Problem: find the biaxial strain in the (11-20) plane for which the band gap of Al2GaN3 (P3m1) is 2.814 eV, within 0.020 eV. Method: calculations with PBE, carried out in FLEUR MaX-R8.1. These calculations use structures that had already been relaxed with PBEsol. Runs are possible at -1, 0, +1 and +2 % and at no other setting.

Starting at 0 %, we obtain 3.004 eV. The first result exceeds the target. A second point is needed to see the direction, so we calculate at +2 % and get 2.626 eV. From a straight line through the two latest points, the target should be near +1.0 %. At +1 %, the nearest possible setting, we get 2.818 eV. This meets the target of 2.814 eV within the tolerance, and the search ends.

Here are all the runs in the sequence in which they were done.

\begin{tabular}{lr}
\hline
strain (\%) & band gap (eV) \\
\hline
0 & 3.004 \\
2 & 2.626 \\
1 & 2.818 \\
\hline
\end{tabular}